Among 11 films that contain tellurium, a crystal is sought whose electron affinity is 4.216 eV ± 0.050 eV. Candidates are calculated one by one with PBE in GPAW. All calculations use structures previously relaxed with PBEsol.

The table lists the band gap of each candidate as obtained in earlier calculations.

```
candidate        crystal structure    film  band gap (eV)
InTe(110)                     C2/m   8.3 Å           0.43
Zn2TeS(11-20)                 P3m1   8.1 Å           2.09
Mg2HgTe2Se(100)               Imm2   4.5 Å           1.91
CsInTe3(010)                P2_1/c  13.3 Å           1.22
Hg2TeS(11-20)                 P3m1   6.6 Å           1.20
BeTe(110)              zinc blende   7.9 Å           1.79
PbTe(110)                rock salt  13.7 Å           0.81
Ge2TeS(11-20)                  R3m   6.0 Å           0.60
SiTe2(110)                   I-42d  11.1 Å           0.97
WTeO6(10-10)                   R-3   7.3 Å           0.86
AlCuTe2(110)                 I-42d   4.2 Å           1.82
```

The choice is guided by earlier results for films that contain tellurium, in which a larger band gap was mostly accompanied by a smaller electron affinity. Run 1: PbTe(110), 3.695 eV. Since the value lies below the target, InTe(110) is chosen for its smaller band gap of 0.43 eV. It yields 4.722 eV. A straight line through the last two results puts the target at a band gap of about 0.62 eV. Of the crystals left, Ge2TeS(11-20) comes nearest, with 0.60 eV, and gives 4.152 eV. For the target of 4.216 eV, the results so far and the search rule place the band gap of the wanted crystal between 0.43 eV and 0.60 eV. None of the untried candidates falls within these bounds. The nearest value found was 4.152 eV, for Ge2TeS(11-20).